Tuning the Fermi velocity of ScRu (CsCl type) by pressure

Target: a Fermi velocity of 5.358 ×10⁵ m/s for ScRu (CsCl type), within 0.020 ×10⁵ m/s. Setting varied: pressure. Method: PBEsol in VASP 6.6.1. For this question, the choice is limited to 0, 2, 4, 6 and 8 GPa, since those are the only settings at which runs are possible.

Starting at 4 GPa, we obtain 5.287 ×10⁵ m/s.

Since the value is too low and one run says nothing about direction, we add a run at 8 GPa, which yields 5.443 ×10⁵ m/s.

A linear estimate from the last two runs puts the target near 5.8 GPa. We run at 6 GPa, the closest available setting, and get 5.367 ×10⁵ m/s.

This falls inside the tolerance, so no further runs are needed. In total the search took three runs.